Setting the mean nearest-neighbour distance of PbTiO3 (P4mm) through adjustment of the biaxial strain in the (001) plane

The aim is to find the biaxial strain in the (001) plane at which the mean nearest-neighbour distance of PbTiO3 (P4mm) reaches 1.983 Å, to within 0.003 Å. This is answered with PBEsol calculations in VASP 6.6.1. It should be borne in mind that the workflow permits runs at -3, -1.5, 0, +1.5 and +3 % alone.

The first run, at 0 %, gives 1.999 Å.

It is known that stretching a crystal usually moves its atoms apart. With the present value too high, the search therefore moves to -3 %, which returns 1.975 Å.

Fitting a straight line to the last two results puts the target at roughly -2.0 %. The closest setting that can be used is -1.5 %, and it gives 1.984 Å.

That lies within tolerance of the target of 1.983 Å, and the search stops after three runs.